Here we look for the biaxial strain in the (0001) plane at which the in-plane stress of Si4Sn (R3m) equals -1.981 GPa, within 0.400 GPa, based on PBEsol calculations in the unnamed plane-wave code. Runs are available only at the following settings: -2.4, -1.2, +1.2 and +2.4 %.

At +1.2 %, the starting point, the result is 1.899 GPa. So far the result is too high. It is known that more stretching needs more tensile stress, which points the search toward -1.2 %. That run gives -1.984 GPa. The result lies within the tolerance, and the search is finished.